**Isotropic strain as a means of setting the shortest interatomic distance of TaSe2 (rutile)**

We determine the isotropic strain at which the shortest interatomic distance of TaSe2 (rutile) reaches 2.543 Å to within 0.004 Å, using PBEsol calculations in the unnamed code. Runs are available exclusively at -3.48, 0, +0.38 and +1.27 %, and no intermediate settings were examined.

Starting at 0 %, we obtain 2.525 Å. The result to date is too low. It is established that stretching the lattice lengthens the bonds, so the search continues with +0.38 %, for which a value of 2.531 Å is obtained. The last two runs, joined by a straight line, indicate a setting of about +1.14 %. The nearest available choice is +1.27 %, returning 2.545 Å. Agreement with 2.543 Å is thus achieved within the tolerance, concluding the search after three runs.

The runs described above are listed below in the order in which they were carried out.

| strain (%) | shortest distance (Å) |
|---|---|
| 0 | 2.525 |
| 0.38 | 2.531 |
| 1.27 | 2.545 |